Here the aim is to adjust the biaxial strain in the (001) plane until the volume per atom of Cu3Te2 (P4mm) comes within 0.1 Å³ of 19.7 Å³. Each run is a calculation with PBEsol in VASP. The available settings are limited to 0, +1.5, +3 and +4.5 %, and the answer must be sought among these.

Our starting point is +3 %, which gives 19.4 Å³.

The value so far is too low. We know that stretching a crystal usually gives it more volume, so the next setting to try is +4.5 %. It gives 19.7 Å³.

The value agrees with the target of 19.7 Å³ within the tolerance, which concludes the search after two runs.